For CoCu2Pt2 (R3m), the task is to find the strain along [11-20] under uniaxial stress at which the density comes to 14.889 g/cm³, give or take 0.020 g/cm³. The runs were done with PBEsol in the unnamed plane-wave code. One thing to be aware of is that the setting cannot be varied freely. Runs are possible at -3, -1.5, 0, +1.5 and +3 % and at no other values.

I started at 0 %, which gives 14.791 g/cm³. The current result is too low, and stretching a crystal usually lowers its density. Putting those two together, the next setting to try was -1.5 %. It gave 14.880 g/cm³. That is within the tolerance, so the search stops here.